# Matching a target maximum atomic spin moment in Sr3Ru2O7 (I4/mmm) by varying the strain along [100] under uniaxial stress

Which strain along [100] under uniaxial stress gives Sr3Ru2O7 (I4/mmm) a maximum atomic spin moment of 0.984 μB, within 0.005 μB? To find out, we ran PBE calculations in Quantum ESPRESSO 7.5 at several settings. We were able to run the calculations at -2, -1, 0, +1 and +2 %, and at no other settings.

The first run, at 0 %, gives 1.072 μB.

Because the value lies above the target and the direction is not yet known, we add a run at -2 %. It yields 0.981 μB.

The search is therefore complete after two runs.